Among 15 crystals of space group P-4m2, one with a minimum direct gap of 3.6 eV (tolerance 0.1 eV) is sought. Each candidate is calculated separately, HSEsol in VASP. The crystal structures had been relaxed with PBE before these calculations.

Candidates with their known mean atomic mass:

\begin{tabular}{lr}
\hline
candidate & mean atomic mass (u) \\
\hline
Si3Ge & 39.22 \\
ScNbO4 & 33.64 \\
GaBP2 & 35.62 \\
HfTi3O8 & 37.51 \\
HfGeO4 & 52.52 \\
Hf3TiS8 & 69.98 \\
Al2SbP & 51.67 \\
InBP2 & 46.89 \\
GaAlAs2 & 61.64 \\
InCuTe2 & 108.39 \\
ZrHfO4 & 55.62 \\
GaInAs2 & 83.60 \\
Ga2SbP & 73.05 \\
TiGeO4 & 30.75 \\
NbAlO4 & 30.65 \\
\hline
\end{tabular}

In earlier results for crystals of space group P-4m2, mean atomic mass and minimum direct gap mostly move in opposite directions: a higher mean atomic mass goes with a smaller minimum direct gap. The next candidate is chosen on that basis.

The first candidate is GaAlAs2. Its minimum direct gap comes out as 1.6 eV.

Below target. Next is ScNbO4, with a lower mean atomic mass of 33.64 u: 3.4 eV.

To bring the value up, TiGeO4 is chosen for its lower mean atomic mass (30.75 u). Result: 3.6 eV.

This crystal matches the target within the tolerance, which ends the search after three runs.